Aim: to find which of 10 crystals of two elements has a minimum direct gap of 4.523 eV, within 0.200 eV. The minimum direct gap is calculated with HSEsol in VASP 6.6.1, one candidate at a time. Geometries were taken from a prior relaxation with HSE06.

The candidates with their known mean atomic mass are as follows.

| candidate | structure | mean atomic mass (u) |
|---|---|---|
| MgS | wurtzite | 28 |
| AlN | wurtzite | 20 |
| SiO2 | P4_12_12 | 20 |
| ZnTe | wurtzite | 96 |
| FeSi | P2_13 | 42 |
| SiN2 | Pa-3 | 19 |
| ZrO2 | P4_2/nmc | 41 |
| Ga2O3 | Pbcn | 37 |
| SnO2 | rutile | 50 |
| SiO2 | rutile | 20 |

Among crystals of two elements, earlier calculations indicate that a higher mean atomic mass usually goes with a smaller minimum direct gap, and the search is guided accordingly.

The first candidate is FeSi, and its minimum direct gap comes out at 1.450 eV. Too low. Moving to a lower mean atomic mass, the search takes SiN2, whose mean atomic mass is 19 u, and obtains 7.357 eV. A straight line through the last two results puts the target at a mean atomic mass of about 30 u. Of the remaining candidates, MgS (28 u) comes nearest, and it gives 4.381 eV. This is the crystal that was sought, and the search ends.